We calculate the work function of 11 films that contain silver one by one with r2SCAN in the unnamed code until one lands within 0.040 eV of 4.653 eV.

The table below lists the mean nearest-neighbour distance of each candidate from earlier calculations.

| candidate | crystal structure | film | mean nearest-neighbour distance (Å) |
|---|---|---|---|
| AlCoAg(110) | I4mm | 6.1 Å | 2.448 |
| In8Cu3Ag3Sn4(100) | – | 10 Å, Sn at the surface | 2.737 |
| Cu4AgAs3S4(001) | – | 11 Å, Ag at the surface | 2.237 |
| Ni3Ag2Sn2(010) | Cm | 10.0 Å | 2.509 |
| ScAgGe(10-10) | P-62m | 9.8 Å | 2.688 |
| ThAg2(11-20) | P6/mmm | 7.2 Å | 2.942 |
| Mg2ZnAg(110) | Heusler | 11.7 Å | 2.817 |
| Ag8Au(100) | I4/mmm | 17.2 Å | 2.856 |
| Zr4AgAu(110) | P4/mmm | 6.9 Å | 2.916 |
| CsAgF3(100) | I4/mcm | 6.3 Å | 2.226 |
| Al5Cu5Ag3Pt2(100) | – | 8 Å, Pt at the surface | 2.524 |

For films that contain silver, earlier results link a larger mean nearest-neighbour distance to a smaller work function in most cases, and the search follows this trend.

The search begins with Ni3Ag2Sn2(010). Its work function comes out at 4.498 eV. The value undershoots, so we select AlCoAg(110), whose mean nearest-neighbour distance of 2.448 Å is smaller. This gives 4.668 eV. This crystal fits the target of 4.653 eV, and the search stops here.